## Ni2SiGe (Pmm2): biaxial strain in the (001) plane required for a target Fermi velocity

The aim is the biaxial strain in the (001) plane that brings the Fermi velocity of Ni2SiGe (Pmm2) to 5.789 ×10⁵ m/s, within 0.020 ×10⁵ m/s. Calculations with PBEsol in GPAW answer this. Runs exist for -1, 0, +1 and +2 % and for no other setting.

Starting at 0 %, the result is 5.837 ×10⁵ m/s. Too high, but with one run the direction is unknown. A second run at +2 % gives 5.682 ×10⁵ m/s. A straight line through the last two runs reaches the target at about +0.6 %. The nearest available setting, +1 %, gives 5.761 ×10⁵ m/s. No setting meets the tolerance. The target 5.789 ×10⁵ m/s lies between the results for the neighbouring settings 0 % and +1 %, and neither is close enough. The closest is +1 %, with 5.761 ×10⁵ m/s. Linear interpolation reaches the target at about +0.6 %.